### Crystals of space group F-43m screened by elastic constant C12

Which of 13 crystals of space group F-43m has an elastic constant C12 of 33.2 GPa, within 4.0 GPa? We calculate the elastic constant C12 with PET-MAD-S 1.6 in UPET, one candidate at a time.

The following table collects the volume per atom of the candidates, as obtained in earlier calculations.

<table>
<tr><th>candidate</th><th>volume per atom (Å³)</th></tr>
<tr><td>InBH4S</td><td>9.9</td></tr>
<tr><td>BaLaCd4</td><td>27.4</td></tr>
<tr><td>CaLiTl2</td><td>25.3</td></tr>
<tr><td>InBTeF4</td><td>15.3</td></tr>
<tr><td>CsRbInAgI6</td><td>41.3</td></tr>
<tr><td>LiIn2Cd</td><td>22.3</td></tr>
<tr><td>CsNaGeBr6</td><td>35.7</td></tr>
<tr><td>LiTlGeF6</td><td>14.2</td></tr>
<tr><td>BaHfMoO6</td><td>14.3</td></tr>
<tr><td>GaW4Te8</td><td>25.1</td></tr>
<tr><td>Li2HgSn</td><td>19.5</td></tr>
<tr><td>Zn4SO7</td><td>11.5</td></tr>
<tr><td>TiCu4Ag</td><td>13.1</td></tr>
</table>

We can use a trend from earlier results for crystals of space group F-43m: those with a larger volume per atom mostly show a lower elastic constant C12.

Starting with CsNaGeBr6, we obtain 7.7 GPa. Since the result is below the target, the next candidate should have a smaller volume per atom. We choose CaLiTl2 (25.3 Å³), which gives 33.6 GPa. The result is within the tolerance, so this is the crystal we were looking for.